Searching crystals that contain oxygen for a target density

This search asks which of 14 crystals that contain oxygen has a density of 4.3 g/cm³, within 0.2 g/cm³. We calculate the density with r2SCAN in VASP 6.6.1, one candidate at a time. The mean atomic mass is available in advance for every candidate and appears in the table below.

| candidate | mean atomic mass (u) |
|---|---|
| Cd5NiO6 (P31m) | 60 |
| MgZnO2 (Imma) | 30 |
| ZrHfNb2O8 (Amm2) | 49 |
| LaSO (Cmce) | 62 |
| AuO2 (rutile) | 76 |
| Ba2SrSn3O9 (P-3m1) | 57 |
| TiSiO4 (Pmn2_1) | 23 |
| Ta3NbAl4O16 (Immm) | 42 |
| CaMoO3 (I4/mcm) | 37 |
| LaLuO3 (P-6m2) | 72 |
| CoPtO2 (R-3m) | 72 |
| Ba3ZrNb2O9 (Cmmm) | 56 |
| Zn2GeSnO6 (C2/m) | 42 |
| CaMnO3 (Pnma) | 29 |

This trend holds for crystals that contain oxygen in earlier results: as the mean atomic mass gets higher, the density mostly gets higher. It guides which candidate comes next.

First, we calculate Ta3NbAl4O16 and obtain 6.7 g/cm³.

To bring the value down, the next candidate is TiSiO4, with a lower mean atomic mass of 23 u. It gives 4.3 g/cm³.

With this result inside the tolerance, the search is complete.